Search among films that contain tellurium for a prescribed ionisation energy

Among 16 films that contain tellurium, one with an ionisation energy of 5.177 eV, within 0.050 eV, is sought. The ionisation energy is calculated for one candidate at a time at the LDA level with GPAW 26.7.0. Structural relaxation was performed separately, using PBEsol, before the properties were computed. Values of the band gap from earlier calculations are given below for all candidates.

| candidate | crystal structure | film | band gap (eV) |
|---|---|---|---|
| Ge2SnTe2Se(010) | Cm | 10.4 Å | 0.471 |
| ZnCdTe2(11-20) | R3m | 6.6 Å | 1.601 |
| Cd2HgTe2Se(11-20) | P3m1 | 9.0 Å | 1.000 |
| LiBiTeSe(100) | Pmn2_1 | 4.4 Å | 1.169 |
| AlAuTe2(11-20) | P3m1 | 6.6 Å | 0.540 |
| Pb3Te2S(100) | I4/mmm | 4.5 Å | 1.083 |
| MgCdTe2(110) | I-42d | 4.6 Å | 2.476 |
| TlBiTeSe(11-20) | R3m | 4.4 Å | 1.161 |
| Zn2TeSe(110) | – | 8 Å, Te at the surface | 1.623 |
| HgTe(110) | – | 12 Å, Te at the surface | 0.361 |
| Hg3Te2Se(11-20) | P3m1 | 9.1 Å | 0.563 |
| Sn2Pb3Te3Se2(010) | Imm2 | 12.5 Å | 0.591 |
| Zn2HgTe3(11-20) | P3m1 | 8.8 Å | 1.210 |
| Sn2TeS(010) | Cm | 6.4 Å | 0.197 |
| LiInTe2(11-20) | P3m1 | 9.0 Å | 0.980 |
| InAuTe2(11-20) | P3m1 | 4.5 Å | 1.409 |

For films that contain tellurium, it is known from earlier results that the ionisation energy is mostly higher where the band gap is larger. This relation is applied when candidates are chosen.

Calculation of the first candidate, HgTe(110), gives 4.962 eV. A larger band gap is sought next because the value is too low, and Sn2Pb3Te3Se2(010), with a band gap of 0.591 eV, gives 4.320 eV. Contrary to expectation, the result for Sn2Pb3Te3Se2(010) departs further from the target. The band gap thus provides only a partial guide, and the search goes on. A larger band gap is sought next because the value is too low, and Zn2TeSe(110), with a band gap of 1.623 eV, gives 5.217 eV. With this value, the target of 5.177 eV is reached, and this crystal was taken as the answer after three runs.